We calculate the minimum direct gap of 12 crystals that contain titanium one by one with AM05 in SIESTA until one reaches 2.624 eV within 0.060 eV.

Previous calculations already determine the mean nearest-neighbour distance for every candidate, which the table summarises.

| candidate | structure | mean nearest-neighbour distance (Å) |
|---|---|---|
| TiPbSeO2 | P4mm | 2.177 |
| CaTi2PbO6 | P4mm | 2.003 |
| TiSiO4 | F-43m | 1.662 |
| ZrTiO4 | Pmma | 1.983 |
| Ba2ZrTiO6 | P4/mmm | 2.176 |
| TiO2 | rutile | 1.945 |
| TiNiGe | half-Heusler | 2.418 |
| TiO2 | P4_2/nmc | 1.891 |
| ZrHfTiSiS8 | I-4 | 2.304 |
| MgTiBi2O6 | R3 | 2.049 |
| KLaTiO4 | P4/nmm | 2.117 |
| TiSnPb2O6 | P4/mmm | 2.137 |

The choice follows a trend from earlier results for crystals that contain titanium: where the mean nearest-neighbour distance is larger, the minimum direct gap is mostly smaller.

Our first calculation, for CaTi2PbO6, gives a minimum direct gap of 2.727 eV. The value exceeds the target, so we move to MgTiBi2O6, whose mean nearest-neighbour distance of 2.049 Å is larger. It gives 2.609 eV. The value lies within the tolerance, so this is the crystal in question and no further candidates need checking.